The question is this. Which of 11 crystals of space group P-3m1 has a density of states near the Fermi level of 0.328 states/eV per atom, within 0.010 states/eV per atom? The density of states near the Fermi level is calculated for one candidate at a time, with LDA in ABINIT. The structures used here come from an earlier relaxation with PBEsol. The mean atomic mass requires no new calculation. The table shows it for every candidate.

```json
[
  {"candidate": "VMoN2", "mean atomic mass (u)": 43.73},
  {"candidate": "HfNbC2", "mean atomic mass (u)": 73.85},
  {"candidate": "TaVN2", "mean atomic mass (u)": 64.98},
  {"candidate": "Al3Pt2", "mean atomic mass (u)": 94.22},
  {"candidate": "VWN2", "mean atomic mass (u)": 65.70},
  {"candidate": "TaMoC2", "mean atomic mass (u)": 75.23},
  {"candidate": "NbVN2", "mean atomic mass (u)": 42.97},
  {"candidate": "HfWC2", "mean atomic mass (u)": 96.59},
  {"candidate": "TaNbC2", "mean atomic mass (u)": 74.47},
  {"candidate": "HfTaC2", "mean atomic mass (u)": 95.87},
  {"candidate": "TiVN2", "mean atomic mass (u)": 31.71}
]
```

We draw on earlier results for crystals of space group P-3m1. In these, a higher mean atomic mass usually comes with a lower density of states near the Fermi level. The search is guided accordingly.

The search starts with TiVN2, which gives 0.791 states/eV per atom.

The value is too high. A higher mean atomic mass is called for, so HfTaC2 comes next (95.87 u). The result is 0.293 states/eV per atom.

The last two results define a straight line. It reaches the target at a mean atomic mass of about 91.36 u. Among those left, Al3Pt2 is closest, at 94.22 u, and gives 0.173 states/eV per atom.

This result for Al3Pt2 runs against the rule of thumb. Other factors besides the mean atomic mass play a part. The search proceeds. Since the value is too low, a candidate with a lower mean atomic mass is chosen, namely HfNbC2 (73.85 u). The calculation gives 0.334 states/eV per atom.

The search is complete after four runs. This is the crystal sought.